# Which of the single layers has the effective hole mass we need

Goal: find, among 11 single layers, a crystal whose effective hole mass is 0.49 mₑ give or take 0.10 mₑ. Method: GLLB-SC, code: GPAW, one crystal per run. We did not relax the structures again here. They come from an earlier relaxation with r2SCAN. Before starting, it helps to have the minimum direct gap of each candidate at hand. These values come from earlier calculations:

```
candidate   minimum direct gap (eV)
BN                            7.925
Ga2SeS                        3.688
GaInS2                        3.312
HfPtSe3S                      1.303
GeSnBi4Te8                    0.696
Ga4TeSe2S                     2.408
Hf2SeS3                       2.037
ScBiSb2Se6                    2.087
GaInTe2                       2.208
GaInSe2                       2.670
ZnSnTe2                       2.028
```

To pick candidates we lean on earlier results for single layers: those with a larger minimum direct gap mostly have a larger effective hole mass. For BN, the first candidate, the effective hole mass is 0.81 mₑ. The result is above the target. We move to a smaller minimum direct gap and pick Ga2SeS (3.688 eV), which gives 3.10 mₑ. With Ga2SeS we went further from the target instead of closer. The minimum direct gap clearly does not decide everything, but we continue. To bring the value down we choose a smaller minimum direct gap: GeSnBi4Te8 has 0.696 eV and gives 0.47 mₑ. This is within the tolerance, so the search ends with this crystal after three runs.